# Screening crystals of space group R3m that contain phosphorus for a given minimum optical phonon frequency

Target: a minimum optical phonon frequency of 42.26 cm⁻¹, within 3.00 cm⁻¹. Candidates: 11 crystals of space group R3m that contain phosphorus. Method: PET-OMAD-S in UPET 0.3.1, one candidate per run. Each candidate has a bulk modulus from earlier calculations. These are listed below.

```
candidate,bulk modulus (GPa)
Ga2In5P7,68
Ga3InSb3P,52
In7SbAs5P,53
Al3GaAs3P,69
Al5As2P3,77
AlB3As2P2,118
BaSrPI,27
Al4As3P,71
VWPC,228
Al5SbAsP3,71
GaBP2,108
```

For crystals of space group R3m that contain phosphorus, earlier results link a higher bulk modulus to a higher minimum optical phonon frequency in most cases. Candidates are chosen with this in mind. For In7SbAs5P, the first candidate, the minimum optical phonon frequency is 23.10 cm⁻¹. Too low. A crystal with a higher bulk modulus is chosen, Al4As3P (71 GPa), and gives 56.38 cm⁻¹. A straight line through the last two results puts the target at a bulk modulus of about 63 GPa. Of the remaining candidates, Ga2In5P7 comes nearest (68 GPa) and gives 31.65 cm⁻¹. The result falls short of the target. Next comes Al3GaAs3P, whose bulk modulus is higher at 69 GPa. Result: 54.58 cm⁻¹. The search ended without a match. From the results so far and the search rule, the wanted crystal should have a bulk modulus between 68 GPa and 69 GPa. No untried candidate lies in that range. Closest result: Ga2In5P7, with 31.65 cm⁻¹.